Progress on matching a set minimum direct gap among crystals of three elements

We have been working through 11 crystals of three elements to find one with a minimum direct gap of 2.2 eV, within 0.1 eV, by calculating the minimum direct gap of each candidate in turn with r2SCAN+rVV10 in the unnamed plane-wave code.

For each of the candidates, the volume per atom is available from previous calculations, as shown below.

| candidate | structure | volume per atom (Å³) |
|---|---|---|
| TaSbC2 | R3m | 18.749 |
| ZnPb3O4 | I4mm | 18.722 |
| Pb2SeS | R-3m | 27.550 |
| MgBe3O4 | I-42m | 7.889 |
| ZrGe3O8 | Cmmm | 10.136 |
| Be3CdO4 | I-42m | 8.666 |
| SiPS3 | Pc | 23.335 |
| BaMoO4 | I4_1/a | 16.455 |
| Hf2SeS3 | P3m1 | 23.064 |
| Sc2PbTe4 | R-3m | 31.321 |
| WTeS | R3m | 21.534 |

The selection was guided by the trend seen earlier for crystals of three elements, in which a larger volume per atom mostly comes with a smaller minimum direct gap.

1. For Sc2PbTe4, the first candidate, the minimum direct gap turned out to be 1.2 eV.
2. As that fell short of the target, Pb2SeS followed, a crystal with a smaller volume per atom (27.550 Å³), and it gave 0.6 eV.
3. The value for Pb2SeS went the wrong way, contrary to the rule we had assumed, so other influences besides the volume per atom must play a part. We kept searching. With the value below the target, we moved to WTeS, whose volume per atom of 21.534 Å³ is smaller, and found 1.6 eV.
4. A straight line through the last two results puts the target at a volume per atom of about 17.924 Å³. Of the remaining candidates, ZnPb3O4 comes nearest with 18.722 Å³, and it gave 2.2 eV.

The search therefore stopped with this crystal as the one being looked for.